Take AlW3 (Immm). Which strain along [001] under uniaxial stress gives it a mean nearest-neighbour distance of 2.7090 Å, to within 0.0009 Å? We'll find out by running PBE in VASP. The choices are 0, +1.2, +2.4 and +3.6 %. Those are the only settings we can run.

We start at 0 %. That gives 2.6914 Å. Right now we are too low. Here is the physics: stretching a crystal usually moves its atoms apart. That points to +1.2 %. The result is 2.6966 Å.

Put a straight line through those two points. The target sits at roughly +4.1 %. We run +3.6 %, the nearest setting, and get 2.7088 Å. That is inside the tolerance. We end the search after three runs.